At which biaxial strain in the (001) plane does the minimum direct gap of AgHgSI (Pmma) reach 1.78 eV, within 0.01 eV? We answer this with r2SCAN calculations in GPAW 26.7.0. Runs are only possible at the settings 0, +0.8, +1.6 and +2.4 %.

We start at 0 % and obtain 1.67 eV. Since the first run already sat at the end of the range and fell short of the target, only settings on one side are left. Next is +1.6 %: 1.75 eV. A linear estimate from the last two points puts the target near +2.20 %. We run at +2.4 %, the closest setting, and get 1.79 eV. This matches the target of 1.78 eV within tolerance. The search stops after three runs.